Adjusting the volume per atom of MgS (rock salt) by uniaxial strain along z

At which uniaxial strain along z does MgS (rock salt) attain a volume per atom of 17.71 Å³, within a tolerance of 0.03 Å³? Calculations with r2SCAN in the unnamed plane-wave code are used to answer this. Runs can be carried out at 0, +0.5, +1, +1.5, +2, +2.5 and +3 % only.

The search begins at 0 %, where the result is 17.61 Å³. The present value is too low. As stretching a crystal usually gives it more volume, the appropriate next setting is +1 %. The calculation at this setting gives 17.78 Å³. The straight line through the two latest results crosses the target at about +0.59 %. Accordingly, the next run is made at +0.5 %, the closest available setting. It gives 17.69 Å³. The result matches the target within the tolerance, and the workflow stops after three runs.